At which pressure does Si2GeC (Pm) reach a lattice parameter c of 6.107 Å, within 0.003 Å? PBEsol calculations in VASP answer this. The search is restricted to the settings 0, 1.5, 3 and 4.5 GPa.

At 0 GPa: 6.132 Å. Pressure usually shortens the lattice parameters. With the value too high, the search moves to 1.5 GPa, which gives 6.109 Å. The answer is 1.5 GPa, where the value is 6.109 Å, found in two runs.